The target is a lattice parameter c of 4.67 Å for PtSe2 (CdI2 type), with a tolerance of 0.01 Å. The pressure is varied between runs, each calculated with LDA in VASP 6.6.1. At settings other than 0, 0.5, 1, 1.5 and 2 GPa, no runs could be done.

Starting at 0 GPa, one obtains 4.76 Å. It is known that pressure usually shortens the lattice parameters. With the current value too high, the search therefore moves to 1 GPa, where the result is 4.71 Å. A linear estimate from the last two results places the target near 1.80 GPa. The run is made at 2 GPa, the closest available setting, and yields 4.67 Å. This lies within the tolerance, and the search ends after three runs.